The task: among 15 crystals of space group P-3m1, find one with a density of 5.90 g/cm³, within 0.20 g/cm³. Each candidate is calculated in turn with HSE06 in VASP. Each candidate comes with a known mean atomic mass:

| candidate | mean atomic mass (u) |
|---|---|
| Mg4ZnCdO6 | 30.9 |
| Sn2PbSe3 | 113.6 |
| Li2TiN2 | 18.0 |
| SrZn2P2 | 56.1 |
| Pb2SeS | 131.4 |
| Y2CuAgO4 | 51.7 |
| SiGe | 50.4 |
| MgBe2P2 | 20.9 |
| Al3Pt2 | 94.2 |
| La2O3 | 65.2 |
| LuYN2 | 73.0 |
| Sn2PbTe3 | 137.9 |
| Sn2PbS3 | 90.1 |
| CaAg2S2 | 64.0 |
| CaMg2Se3 | 54.3 |

A rule from earlier results applies to crystals of space group P-3m1. Those with a higher mean atomic mass mostly have a higher density. So the mean atomic mass guides the choice.

We start with SrZn2P2. The result is 4.49 g/cm³. That is too low. So a crystal with a higher mean atomic mass comes next: Sn2PbS3, whose mean atomic mass is 90.1 u. It gives 5.94 g/cm³. The search ends with Sn2PbS3. Its value of 5.94 g/cm³ lies within the tolerance. Total: two runs.